The task is to find which of 13 films that contain silicon has an ionisation energy of 4.68 eV, within 0.10 eV. The ionisation energy is calculated for one candidate at a time with PBE in VASP 6.6.1. Earlier calculations give the band gap of each candidate, listed below.

```
candidate,crystal structure,film,band gap (eV)
SiO2(10-10),R32,4.6 Å,3.7
SiGe2C3(010),Cm,6.4 Å,0.3
Si3Ge2Sn(100),Imm2,"6.1 Å, H-capped",1.1
SiGe(11-20),R3m,"13.9 Å, H-capped",0.8
MgSiO3(001),C2/c,7.4 Å,2.6
Mg6SiGe2(100),Immm,9.1 Å,0.3
ZnSiP2(11-20),P3m1,9.5 Å,0.2
Sc2Si2O7(110),C2/m,5.1 Å,3.6
ZnSiO3(100),C2/m,14.9 Å,1.4
Si3H(111),–,"10 Å, H-capped, H at the surface",1.1
SrAl2Si2(11-20),P-3m1,8.4 Å,0.5
GeSiC2(110),I-42d,"7.9 Å, H-capped",2.3
Si2Pb(11-20),P3m1,4.2 Å,0.6
```

Among films that contain silicon, a larger band gap mostly goes with a higher ionisation energy, according to earlier results. This guides the choice of candidates.

Calculation of SrAl2Si2(11-20) comes first and gives 3.66 eV.

With the value too low, ZnSiO3(100) follows, with a larger band gap of 1.4 eV. It yields 6.41 eV.

A straight line through the last two results puts the target at a band gap of about 0.8 eV. Of the remaining candidates, SiGe(11-20) comes nearest, at 0.8 eV, and gives 4.50 eV.

The result lies below the target. Next is Si3Ge2Sn(100), whose band gap of 1.1 eV is larger, and the calculation gives 4.62 eV.

This crystal is the one that was looked for, and the search ends after four runs.